At what biaxial strain in its plane does Bi2S3 (single layer) reach an electron affinity of 4.67 eV, to within 0.02 eV? Calculations with SCAN in VASP can settle this. Before these calculations, the structures had been relaxed with a different method, r2SCAN. You can't pick an arbitrary value here. Runs are possible only at -2, -1, 0, +1 and +2 %.

I started at +1 %, which gives 4.57 eV.

Too low, but a single run doesn't show the trend. A second run at +2 % gives 4.67 eV.

That is within the tolerance, so the search stops here.